We search 11 crystals of three elements for one with a mean nearest-neighbour distance of 2.616 Å. A deviation of up to 0.030 Å is accepted. Each candidate is calculated in turn with PET-OMAD-S+D3(BJ) in UPET. The following table gives one known value per candidate, the mean atomic mass.

| candidate | structure | mean atomic mass (u) |
|---|---|---|
| YSc4N5 | Immm | 33.88 |
| B2PN | Cmm2 | 16.65 |
| MgZn5Te6 | Pmm2 | 93.07 |
| BaCa2F6 | P-3m1 | 36.83 |
| AlGa3P4 | P-4m2 | 45.01 |
| Ga2InAs3 | P3m1 | 79.84 |
| SrSnO3 | cubic perovskite | 50.87 |
| Al3InO6 | R32 | 29.18 |
| Cd5Se2S3 | R3m | 81.62 |
| LiTaO3 | R3c | 47.18 |
| Mg4AsBr5 | P-62m | 57.17 |

Within crystals of three elements, crystals with a higher mean atomic mass mostly show a larger mean nearest-neighbour distance. This comes from earlier results. It guides which candidate we try.

The first candidate is YSc4N5. Its mean nearest-neighbour distance comes out at 2.217 Å. Since the result is too low, the next candidate has a higher mean atomic mass. It is SrSnO3, whose mean atomic mass is 50.87 u. The calculation gives 2.184 Å. With SrSnO3, the value moved the wrong way. The rule of thumb does not hold here. The mean atomic mass alone does not decide the result. We continue. Since the result is too low, the next candidate has a higher mean atomic mass. It is Cd5Se2S3, whose mean atomic mass is 81.62 u. The calculation gives 2.518 Å. Drawing a straight line through the two latest results gives a mean atomic mass of about 90.64 u. The nearest candidate left is MgZn5Te6, with a mean atomic mass of 93.07 u. Its result is 2.610 Å. This crystal meets the target within the tolerance. No further candidates are needed.